### Matching a wanted gap between filled and empty levels among sulfur-doped crystals

The question is which of 10 sulfur-doped crystals has a gap between filled and empty levels of 0.845 eV, within 0.100 eV. The gap between filled and empty levels is calculated with HSE06 in the unnamed plane-wave code, for one candidate at a time.

The following table collects known values. It lists the change in volume per atom of each candidate, as found in earlier calculations.

```
candidate	crystal structure	defect	change in volume (%)
Sr3Al2O6	I4/mmm	S-doped, cell of 44 atoms	3.83
KNbO3	P4mm	S-doped, cell of 40 atoms	4.16
TiAl2O5	Cmcm	S-doped, cell of 48 atoms	4.59
SrSiO3	cubic perovskite	S-doped, cell of 40 atoms	9.10
Ga4CdSb4Se	R3m	S-doped, cell of 30 atoms	-0.81
ZnGeO3	R3c	S-doped, cell of 40 atoms	3.66
Ca2PtO4	Pbam	S-doped, cell of 28 atoms	4.55
Mg2AsN3	Cmc2_1	S-doped, cell of 48 atoms	3.12
MgTe	R3m	S-doped, cell of 24 atoms	-3.26
SrCa4O5	C2/m	S-doped, cell of 30 atoms	4.38
```

The choice is guided by earlier results. For sulfur-doped crystals, those with a larger change in volume per atom mostly show a larger gap between filled and empty levels.

The search starts with S-doped ZnGeO3. It gives 2.738 eV. Since this is too high, S-doped Ga4CdSb4Se is chosen next. Its change in volume per atom, -0.81 %, is smaller. It gives 0.000 eV. The value is too low. So the search moves to a larger change in volume per atom. The next candidate is S-doped Mg2AsN3 (3.12 %), which gives 0.808 eV. This crystal fits. Three runs were made in all.